Searching crystals that contain indium for a target effective hole mass

In this exercise, the effective hole mass of 9 crystals that contain indium is calculated one candidate at a time, using LDA in GPAW, until one comes within 0.01 mₑ of 0.48 mₑ. Structural relaxation was done beforehand, with PBE+D3(BJ). The following table gives the band gap for each candidate, as found in earlier calculations.

```
candidate,structure,band gap (eV)
Ga3InSe3S,P3m1,0.5
In2SeS,C2/m,0.4
Al2GaIn3Se6,Cm,0.9
Al2Ga5InS8,P3m1,1.1
GaInS2,P3m1,0.7
In2SeS,P-1,0.6
AlGa2InSe4,P3m1,0.7
Ga6In2Se5S3,P3m1,0.6
Ga3InSe4,Pm,0.3
```

Previous work on crystals that contain indium shows that a larger band gap mostly comes with a larger effective hole mass, which gives us a sensible order in which to try the candidates.

Our first candidate, Ga3InSe3S, gives 0.18 mₑ.

The result is below the target, so we move to a crystal with a larger band gap. We choose Al2Ga5InS8 (1.1 eV), which gives 0.48 mₑ.

This is the crystal we were looking for, so the search stops here.